The task is to find which of 9 films that contain vanadium has a density of states near the Fermi level of 0.801 states/eV per atom, within 0.020 states/eV per atom. For this, the density of states near the Fermi level of one candidate after another is calculated with LDA, using SIESTA.

From earlier calculations, the mean nearest-neighbour distance is already available for every candidate. These values are shown below.

```
candidate,crystal structure,film,mean nearest-neighbour distance (Å)
Ta7V2B6(100),–,"9 Å, V at the surface",2.134
V2Cr3Mo5(010),–,"11 Å, V at the surface",2.540
NbVC(11-20),P3m1,7.6 Å,2.008
VNi2(010),Immm,3.5 Å,2.355
Ta2VCN2(010),Amm2,8.9 Å,1.945
VO2(100),rutile,4.5 Å,1.782
VP(11-20),NiAs type,11.0 Å,2.315
VMoN2(10-10),P-3m1,4.9 Å,2.004
VGe2Sb(11-20),R3m,5.5 Å,2.502
```

Among films that contain vanadium, a larger mean nearest-neighbour distance has mostly been found together with a higher density of states near the Fermi level in earlier results. The search is guided by this rule. The calculation is first made for Ta7V2B6(100), giving 0.651 states/eV per atom. This result is too low, so a crystal with a larger mean nearest-neighbour distance is chosen next: VP(11-20), whose mean nearest-neighbour distance is 2.315 Å. It gives 0.818 states/eV per atom. So the answer is VP(11-20): its result of 0.818 states/eV per atom meets the target.